At which strain along [001] under uniaxial stress does the volume per atom of TaMoAs2Cl2 (Cm) reach 18.474 Å³, within 0.040 Å³? Calculations with PBE+D3(BJ) in GPAW can answer this. Runs were possible at a fixed set of settings only. These were -2.4, -1.2, 0, +1.2 and +2.4 %.

At +2.4 %, the calculation gives 19.022 Å³. The search tries +1.2 % next and gets 18.643 Å³. The reason for this choice is simple. The value was too high, and stretching a crystal usually gives it more volume. Right direction, too small a step. At 0 %, further on, the result is 18.500 Å³. The target is reached, and the search ends after three runs.